The aim is an ionisation energy of 6.091 eV for Bi2Te2Se (single layer), within 0.010 eV, by changing the biaxial strain in its plane. Each setting was calculated with PBE0@PBE, using GPAW. The structures were not relaxed with the same method. That step had been done with PBEsol beforehand. One thing to be aware of is that the setting cannot be varied freely. Runs are possible at 0, +0.8, +1.6 and +2.4 % and at no other values.

The first run, at 0 %, gives 5.980 eV. Starting at an extreme setting has a useful consequence here: the value was too low, so every remaining candidate lies on the same side. The next run used +0.8 % and returned 6.093 eV. That is within the tolerance, so the search stops here.